Among 9 crystals of space group F222, we want one whose formation energy comes to -0.1916 eV/atom, within 0.0200 eV/atom. The calculations use LDA in SIESTA 5.4.2, one candidate at a time.

From earlier calculations we already know the mean nearest-neighbour distance of each candidate. Here they are:

| candidate | mean nearest-neighbour distance (Å) |
|---|---|
| ScVAl2Sb2 | 2.7459 |
| ScTaCd2As2 | 2.7604 |
| HfVAl2Sb2 | 2.7366 |
| SnPb | 3.0805 |
| TiMoSi4 | 2.4912 |
| ScTaIn2As2 | 2.7761 |
| TiTaSi4 | 2.5157 |
| ScTaGa2As2 | 2.6521 |
| TiNbSi4 | 2.5211 |

Here is a helpful pattern from earlier results: among crystals of space group F222, the mean nearest-neighbour distance and the formation energy mostly rise together. So we let the mean nearest-neighbour distance guide our choice. For ScTaCd2As2, the first one we try, the formation energy is -0.1468 eV/atom. Too high. So we look for a smaller mean nearest-neighbour distance and choose ScVAl2Sb2, at 2.7459 Å. Its result is -0.1972 eV/atom. This crystal matches the target of -0.1916 eV/atom, so we are done after two runs.